Goal: the pressure at which the volume per atom of WMoTe2S2 (P-6m2) reaches 19.9 Å³, within 0.1 Å³. Calculations with MACE-MPA-0+D3(BJ) in MACE answer this. Runs are possible only at 0, 2, 4 and 6 GPa.

The first result, at 0 GPa, is 20.8 Å³.

It is known that pressure lowers the volume per atom. With the value too high, the next setting is 2 GPa, and it gives 19.9 Å³. That lies within tolerance of the target of 19.9 Å³. The search ends after two runs.